## Determination of the strain along [010] under uniaxial stress that gives AlGa2InO6 (Cm) a specified volume per atom

The search concerns AlGa2InO6 (Cm) and asks which strain along [010] under uniaxial stress brings its volume per atom to 11.610 Å³, within 0.008 Å³. The answer is obtained from SevenNet-l3i5 calculations in SevenNet 0.13.0. Calculations are available only at 0, +1, +2 and +3 %.

Starting at 0 %, the calculation gives 11.459 Å³. Because stretching a crystal usually gives it more volume, a value that is too low points to +1 % as the next setting. This run gives 11.511 Å³. A linear estimate from the last two runs places the target at about +2.9 %. The run is made at +3 %, the nearest available setting, and gives 11.610 Å³. This is within the tolerance of the target, and the search ends here.